## Biaxial strain in its plane as a route to a target work function in ZrHf2SnSe8 (single layer)

The biaxial strain in its plane is varied until the work function of ZrHf2SnSe8 (single layer) comes to 5.72 eV, within 0.01 eV. The runs use PBEsol in VASP 6.6.1. The search is limited to the settings -1, -0.5, 0, +0.5 and +1 %, since runs are possible there and nowhere else.

The first setting is +1 %, and it gives 5.77 eV. The first run used a setting at one end of the range, and its result was too high. Only settings on one side of it remain. The next run uses 0 % and gives 5.67 eV. Drawing a straight line through the last two results puts the target near +0.50 %. The next run is at +0.5 %, the nearest setting available, and gives 5.72 eV. That lies within the tolerance around the target of 5.72 eV. The search stops here.